Goal: a volume per atom of 13.792 Å³, within 0.200 Å³, among 11 crystals that contain oxygen. Candidates are run singly with r2SCAN in VASP 6.6.1.

Mean atomic mass is already known for each candidate:

```
candidate,structure,mean atomic mass (u)
GeO2,Pbca,34.88
TiCo2SnO6,R3,38.04
BaCeO3,cubic perovskite,65.09
KLaZr2O6,I-42m,45.64
Mg2ZnCdO4,Pm,36.30
KLiTaNbO6,R3,41.59
La2SnPbO6,P4/mmm,69.97
NbVAg2O6,Fm-3m,45.56
TiCuO2,R3m,35.85
CsKSnH6O6,R3,26.18
La2HfPbO6,P4/mmm,75.95
```

Among crystals that contain oxygen, a higher mean atomic mass has mostly gone with a larger volume per atom in earlier results. The search uses this to choose candidates.

The search starts with GeO2: volume per atom is 9.706 Å³.

The value is too low. BaCeO3, whose mean atomic mass is higher at 65.09 u, gives 17.522 Å³.

Linear estimate: mean atomic mass near 50.67 u. The nearest remaining candidate, KLaZr2O6 at 45.64 u, gives 13.894 Å³.

The result lies within the tolerance, so the search stops at this crystal.